**Screening of crystals that contain lead by minimum direct gap**

The aim was to find which of 9 crystals that contain lead had a minimum direct gap of 3.375 eV, within 0.100 eV. The minimum direct gap was calculated for one candidate at a time with rev-vdW-DF2 in Quantum ESPRESSO. The candidates, with their formation energy from earlier calculations, were as follows.

| candidate | structure | formation energy (eV/atom) |
|---|---|---|
| SrPbH4 | P4/nmm | -0.16 |
| BePbF4 | Pnma | -2.92 |
| ZnPbSeS | P-6m2 | -0.40 |
| CdPbTe2 | Cm | -0.23 |
| SrPbF4 | P4/nmm | -3.14 |
| Ge3PbSe4 | Pm | -0.31 |
| HgPbSeS | R3m | -0.24 |
| SrPbCl4 | P4/nmm | -1.86 |
| PbBi4Te7 | P-3m1 | -0.27 |

The candidates were ordered using earlier results for crystals that contain lead: in those, a higher formation energy mostly meant a smaller minimum direct gap. The calculation for HgPbSeS, taken first, gave 0.703 eV. Since the value fell short of the target, SrPbCl4, with its lower formation energy of -1.86 eV/atom, was taken next, giving 3.393 eV. This one fell within the tolerance and was taken as the result of the search for 3.375 eV.